## Selection of crystals of two elements by Debye temperature

Among 13 crystals of two elements, one is sought whose Debye temperature equals 481 K, to within 20 K. Candidates are calculated one after another with r2SCAN, using GPAW 26.7.0.

The table below gives the mean atomic mass, known in advance, for every candidate.

| candidate | mean atomic mass (u) |
|---|---|
| Au2Bi (cubic Laves) | 200.97 |
| TiAl (P4/mmm) | 37.42 |
| PbCl2 (fluorite) | 92.70 |
| SiGe (Pmma) | 50.36 |
| Al2Co (antifluorite) | 37.63 |
| LiPt (CsCl type) | 101.01 |
| YCd (CsCl type) | 100.66 |
| NbCu (P4/mmm) | 78.23 |
| SrGa2 (P6/mmm) | 75.69 |
| OsAs2 (Pnnm) | 113.36 |
| BP (wurtzite) | 20.89 |
| BaCl2 (fluorite) | 69.41 |
| LiCl (rock salt) | 21.20 |

Prior results for crystals of two elements suggest that the Debye temperature is mostly lower where the mean atomic mass is higher, and the search makes use of this relation. The initial candidate, TiAl, gives a value of 587 K. Because this value is above the target, the next calculation concerns SiGe, whose mean atomic mass is higher, at 50.36 u. It returns 473 K. The value lies within the tolerance of the target, and the crystal sought has been identified after two runs.